Tuning the uniaxial stress of BaSi2 (CdI2 type) by strain along [0001] under uniaxial stress

The task is to find the strain along [0001] under uniaxial stress at which the uniaxial stress of BaSi2 (CdI2 type) reaches −0.718 GPa, within 0.100 GPa. This is determined by calculations with PBEsol in GPAW 26.7.0. Settings other than -2.4, -1.2, +1.2 and +2.4 % cannot be run.

The first run, at −2.4 %, gives −1.509 GPa. Given that the present value is too low and that more stretching needs more tensile stress, the appropriate next setting is +1.2 %. It gives 0.718 GPa. A linear estimate from the last two points puts the target near −1.1 %. The run at −1.2 %, the closest available setting, gives −0.739 GPa. This meets the target of −0.718 GPa within the tolerance, and the search stops here.

The table below gives the complete sequence of runs.

```json
[
  {"strain (%)": -2.4, "uniaxial stress (GPa)": -1.509},
  {"strain (%)": 1.2, "uniaxial stress (GPa)": 0.718},
  {"strain (%)": -1.2, "uniaxial stress (GPa)": -0.739}
]
```